### The maximum atomic spin moment of MnCu3 (Pmmm) as a function of biaxial strain in the (001) plane

The aim here is to find the biaxial strain in the (001) plane at which the maximum atomic spin moment of MnCu3 (Pmmm) reaches 3.11 μB, within 0.02 μB. The calculations use PBEsol in VASP. The settings available for the runs were -3, -1.5, 0, +1.5 and +3 %, and no others.

The first run, at +1.5 %, gives 3.37 μB.
That is too high, and one run does not tell us which way to go, so a second run follows at +3 %. It gives 3.44 μB.
A straight line through the last two runs reaches the target at about -4.1 %. The nearest available setting is -3 %, which gives 3.11 μB.
Since the result now agrees with the target within the tolerance, no further runs are needed.